**Data on KB2C6 (Amm2): volume per atom versus strain along [010] under uniaxial stress**

The aim here is to find the strain along [010] under uniaxial stress at which the volume per atom of KB2C6 (Amm2) reaches 14.095 Å³ within 0.004 Å³, using SevenNet-0 calculations in SevenNet. Runs are available at 0, +0.5, +1 and +1.5 % and at no other settings, which means the setting in question can only be one of these.

At 0 %, the first value obtained is 14.077 Å³. It is known that stretching a crystal usually gives it more volume. With the current value too low, this pointed the search toward +1 %, and the run there gave 14.127 Å³.

From a straight line through the last two runs, the target should be reached at about +0.36 %. The next run is therefore made at +0.5 %, the nearest setting available, and gives 14.097 Å³. Since the value is within the tolerance, the search ends at this run, having used three runs in total.